**Tuning the in-plane stress of Al2Cu (P-3m1) by varying the biaxial strain in the (0001) plane**

The aim was an in-plane stress of 4.0 GPa for Al2Cu (P-3m1), within 0.4 GPa, by varying the biaxial strain in the (0001) plane. Calculations used r2SCAN in VASP. Only -2, -1, +1 and +2 % are available as settings for the runs.

The run at -2 % gives -4.8 GPa. The current result is too low. Because more stretching needs more tensile stress, the search moved to +1 %, which gave 2.1 GPa. The linear estimate is +1.8 %. The nearest setting we can use is +2 %. It gives 4.0 GPa. This is within the tolerance, and the search ends.